The band gap of MgHgS2 (P-4m2) is to be brought to 0.79 eV, within 0.05 eV, by adjusting the share of S replaced by Se. Each run is a PBEsol calculation in VASP. Runs can be performed only at 0, 25, 75 and 100 %.

The first calculation, at 0 %, yields 1.08 eV. At the extreme setting used first, the value was too high. This leaves only the settings on one side to be tried. The run at 75 % gives 0.65 eV.

The target falls between the results at 0 % and 75 %. The setting 25 % lies between them, and there the result is 0.90 eV. No available setting meets the target. Settings 25 % and 75 % are adjacent and bracket 0.79 eV, yet both miss it by more than the tolerance. The nearer result, 0.90 eV, comes from 25 %, and a straight line between the two results crosses the target at roughly 47 %.